## Screening point defects in crystals that contain bromine for a wanted substitution energy

Among 10 point defects in crystals that contain bromine, which one has a substitution energy of 1.08 eV, within 0.10 eV? We calculate the substitution energy one candidate at a time with PET-OMat-S+D3(BJ) in UPET 0.3.1.

From earlier calculations we already know the distance to the site's neighbours of each candidate, which is listed here:

```
candidate   crystal structure                                                               defect  mean distance to neighbours (Å)
Bi2BrClO2                P4mm                                           Hf-doped, cell of 24 atoms                             2.09
CsK3Br4                 Im-3m                                            S-doped, cell of 32 atoms                             3.42
ZrHfBr8                    P2                                            S-doped, cell of 40 atoms                             2.25
Ag3Br2Cl                P-3m1                                           Zn-doped, cell of 24 atoms                             2.62
AuBr                 P4_2/ncm  Zn-doped, −1.6% biaxial strain in the (001) plane, cell of 32 atoms                             2.42
Ti2BrN2Cl                 R3m                                           Te-doped, cell of 24 atoms                             3.00
PbBrF                  P4/nmm                                            S-doped, cell of 24 atoms                             3.37
SnPb2I4Br2               P3m1                                            S-doped, cell of 36 atoms                             2.77
Rb3BrCl2                P-6m2                                           Se-doped, cell of 24 atoms                             3.41
RbKIBr                 P4/mmm                                            S-doped, cell of 32 atoms                             3.17
```

For point defects in crystals that contain bromine, earlier results show that the distance to the site's neighbours and the substitution energy mostly rise together, with a larger distance to the site's neighbours going along with a higher substitution energy, and that guides the search.

We start with Zn-doped AuBr, and its substitution energy comes out as -0.50 eV.

We're below the target, so we pick S-doped SnPb2I4Br2, whose distance to the site's neighbours of 2.77 Å is larger. That gives 1.94 eV.

Drawing a straight line through the last two points, the target should sit near a distance to the site's neighbours of 2.65 Å. The closest remaining candidate is Zn-doped Ag3Br2Cl, at 2.62 Å, which gives 0.07 eV.

If you put the results up on the board next to the rule that guided the search, they say the distance to the site's neighbours of the crystal we are looking for ought to lie between 2.62 Å and 2.77 Å. When we check the candidates we have not tried yet, though, none of them lands in that range. The nearest result was 1.94 eV, which came from S-doped SnPb2I4Br2.